The aim was to find the share of Cd replaced by Mg at which the band gap of CdSe (zinc blende) reached 2.2 eV, within 0.1 eV. This was answered with HSE06 calculations in the unnamed code. No runs were possible between or beyond the listed settings, which were 0, 33.3, 50, 83.3 and 100 %.

The first run, at 50 %, gave 2.5 eV. The value was too high. With only one run, the direction was unknown, so a second run followed at 100 %, giving 3.6 eV. The last two runs, joined by a straight line, met the target near 36 %. The next run used 33.3 %, as near as was available, and gave 2.2 eV. The result fell within the tolerance, and no further runs were needed.